For BiSbO4 (Cmmm), the mean nearest-neighbour distance is to be brought to 2.0345 Å, within 0.0020 Å, by varying the pressure. Calculations with SevenNet-l3i5+D3(BJ) in SevenNet 0.13.0 supply the values. Only the settings 0, 4, 8 and 12 GPa can be computed.

At 0 GPa, the starting point, the result is 2.0598 Å.

The value so far is too high. Since pressure usually brings the atoms closer together, the next setting is 8 GPa. It gives 2.0342 Å.

The target was 2.0345 Å. This result is within the tolerance, so no further run is needed.

By interpolation between the runs, the value of exactly 2.0345 Å falls at about 7.91 GPa.